There are 13 crystals that contain boron to choose from. We want one whose band gap is 2.492 eV, to within 0.100 eV. The band gap is calculated for each candidate in turn, with SIESTA at the vdW-DF-cx level. For each candidate, the volume per atom is known from earlier calculations. The table lists these values.

| candidate | volume per atom (Å³) |
|---|---|
| ZrBN2Cl (I-4m2) | 13.665 |
| BN (P6_3/mmc) | 8.651 |
| AlGaB2N4 (Amm2) | 8.349 |
| AlBN2 (Amm2) | 10.241 |
| LuBO3 (R-3c) | 11.277 |
| InBP2 (R3m) | 18.442 |
| AlB2N3 (Fmm2) | 9.752 |
| SnBN2Cl (I-4m2) | 13.813 |
| BP (wurtzite) | 11.924 |
| HfBN2Cl (I-4m2) | 13.412 |
| TiBN2Cl (I-4m2) | 11.973 |
| CuBSe2 (I-42d) | 17.361 |
| Al3B5N8 (Pmm2) | 9.834 |

Among crystals that contain boron, a larger volume per atom mostly goes with a smaller band gap. This comes from earlier results. It helps us pick the next candidate.

For AlBN2, the first candidate, we get 2.196 eV.

This is too low. So we pick a crystal with a smaller volume per atom: AlB2N3, at 9.752 Å³. It gives 2.405 eV.

This crystal meets the target of 2.492 eV within the tolerance. We stop here, after two runs.